### Finding the biaxial strain in the (110) plane that gives MnFe2Ni5Pd4 (P4mm) a chosen mean nearest-neighbour distance

Using PBEsol in VASP, we look for the biaxial strain in the (110) plane that brings the mean nearest-neighbour distance of MnFe2Ni5Pd4 (P4mm) to 2.4795 Å, within 0.0040 Å. Runs are available at -3.6, -2.4, -1.2 and 0 % and at no other setting, so the answer must be one of these.

At 0 %, our first run yields 2.5325 Å. So far the result is too high. We know that stretching a crystal usually moves its atoms apart. This points us to -1.2 %, and the run there gives 2.5151 Å. If we draw a straight line through the last two results, it hits the target near -3.7 %. At -3.6 %, the nearest setting, we obtain 2.4703 Å. The target lies between the results at -3.6 % and -1.2 %, so we run next at -2.4 %, between the two. It gives 2.4922 Å. We find no setting within the tolerance. The results for -3.6 % and -2.4 % enclose the target, 2.4795 Å, and -3.6 % lies closest at 2.4703 Å. Drawing a straight line between the two, we estimate the target at about -3.1 %.